Which of 8 films with (110) faces has an electron affinity of 4.6 eV, within 0.1 eV? The electron affinity is calculated for one candidate at a time, with PBEsol in VASP. The crystal structures were relaxed beforehand with LDA.

For each candidate, the band gap is already known from earlier calculations. The values are:

```
candidate	crystal structure	film	band gap (eV)
GaAs(110)	Pa-3	12.2 Å	0.2
TiO2(110)	rutile	6.4 Å	2.4
Zn2Ge2As3P(110)	–	8 Å, P at the surface	0.4
RbKCl2(110)	P4/mmm	12.5 Å	5.0
SrF2(110)	fluorite	6.0 Å	5.4
ZrO2(110)	I4_1/amd	7.0 Å	3.3
ZnGeAs2(110)	–	8 Å, As at the surface	0.3
AlAgTe2(110)	I-42d	11.0 Å	1.4
```

Among films with (110) faces, a larger band gap mostly goes with a smaller electron affinity. This is known from earlier results. The search uses it to pick candidates.

ZrO2(110) is calculated first. It gives 2.5 eV. That is too low. Next comes a crystal with a smaller band gap: Zn2Ge2As3P(110), at 0.4 eV. It gives 4.6 eV. This crystal fits. The search is complete after two runs.